**AlGaInN3 (Cc): mean nearest-neighbour distance against biaxial strain in the (100) plane**

The mean nearest-neighbour distance of AlGaInN3 (Cc) should come to 1.937 Å, within 0.001 Å. Runs with PET-OMAD-S in UPET search for the biaxial strain in the (100) plane that gives it. Calculations can be done at -1.2, 0, +1.2 and +2.4 % and at no other settings.

First run at 0 %: 1.946 Å.

Stretching a crystal usually moves its atoms apart. With the current value too high, the next setting is −1.2 %, which yields 1.937 Å. The result is within tolerance, which ends the search after two runs.